A formation energy of -1.722 eV/atom, within 0.100 eV/atom, is the target of this search among 13 crystals of three elements. For each candidate, the formation energy is obtained from a separate PBEsol calculation in VASP.

Below, each candidate is listed with its mean nearest-neighbour distance from earlier calculations.

| candidate | structure | mean nearest-neighbour distance (Å) |
|---|---|---|
| BaZrO3 | Imma | 2.2651 |
| GaSb2As3 | P3m1 | 2.5821 |
| Al6MoO12 | R-3 | 1.8659 |
| Mg3ZnTe4 | R-3m | 2.9100 |
| Hf4CN3 | C2/m | 2.2487 |
| Al2CuAg | P-3m1 | 2.5137 |
| TiTa2B6 | R-3m | 1.9711 |
| YVAl6 | Cmmm | 2.7337 |
| AlInO3 | P6_3/mmc | 1.9404 |
| MgZn4O5 | R3m | 1.9719 |
| Hf4Al3C6 | P6_3/mmc | 2.1420 |
| Cd3Hg2Se5 | I-4m2 | 2.6432 |
| CoNiPt2 | P2/m | 2.6071 |

For crystals of three elements, it is known from earlier results that a larger mean nearest-neighbour distance is mostly accompanied by a higher formation energy. This trend is used to select the next candidate.

1. The calculation of Hf4Al3C6 is carried out first and gives -0.704 eV/atom.
2. This result is above the target, so a crystal with a smaller mean nearest-neighbour distance is taken next: Al6MoO12, whose mean nearest-neighbour distance is 1.8659 Å. It gives -2.785 eV/atom.
3. A linear estimate from the last two results places the target near a mean nearest-neighbour distance of 2.0069 Å. The closest remaining candidate is MgZn4O5, at 1.9719 Å, which yields -1.724 eV/atom.

The search ends here, since this crystal reaches the target of -1.722 eV/atom within the tolerance after three runs.